Search for the pressure at which PbS (CsCl type) reaches a given mean nearest-neighbour distance

Goal: a mean nearest-neighbour distance of 3.104 Å for PbS (CsCl type), within 0.004 Å, by varying the pressure. All runs use r2SCAN in VASP. Calculations can be run at 0, 1.5, 3 and 6 GPa and at no other settings.

A first run at 0 GPa yields 3.150 Å. So far the value is too high. Given that pressure usually brings the atoms closer together, 3 GPa is run next and produces 3.103 Å. With this result inside the tolerance, the search for 3.104 Å is complete. An exact value of 3.104 Å would lie at about 2.94 GPa, by interpolation.